Finding the pressure that gives Ba2TiPbO6 (P4/mmm) a chosen volume per atom

At what pressure does the volume per atom of Ba2TiPbO6 (P4/mmm) reach 14.38 Å³, within 0.05 Å³? Calculations with PBE in the unnamed code answer this. Each run must use one of the listed settings. These are 0, 2.5, 5, 7.5 and 10 GPa.

Run one is at 0 GPa. It yields 14.67 Å³. Our value is too high. Because pressure lowers the volume per atom, the search moves toward 2.5 GPa. That run gives 14.39 Å³. That is close enough to 14.38 Å³. The search stops after two runs.